**Hunting through crystals of space group R3m for a target maximum zone-centre phonon frequency without LO shift**

Among 13 crystals of space group R3m, I looked for a maximum zone-centre phonon frequency without LO shift of 236.0 cm⁻¹ to within 20.0 cm⁻¹, calculating one candidate at a time with LDA in the unnamed code.

For each candidate, the mean nearest-neighbour distance is known from earlier calculations. Here are the values.

```
candidate,mean nearest-neighbour distance (Å)
In2GeS,2.5705
AgGaS2,2.3914
Al2InBSb4,2.5178
KNbO3,2.0711
GaIn3SbP3,2.4677
ZrTaSiN,2.2940
ZrNbSiN,2.3016
Si3Ge3Sn2C2,2.1826
AlGaBiAs,2.5144
Nb3Co7Mo3,2.4428
TiTa3C3,2.1412
ZrVSiN,2.1955
MgSnN2,2.0292
```

Earlier results offer a useful hint for crystals of space group R3m. Those with a larger mean nearest-neighbour distance mostly have a lower maximum zone-centre phonon frequency without LO shift, so I chose with that in mind.

The search opens with TiTa3C3, whose maximum zone-centre phonon frequency without LO shift turns out to be 711.5 cm⁻¹. The result is above the target, so I picked In2GeS, whose mean nearest-neighbour distance is larger at 2.5705 Å. It gives 240.9 cm⁻¹. So this is the crystal the search was meant to find.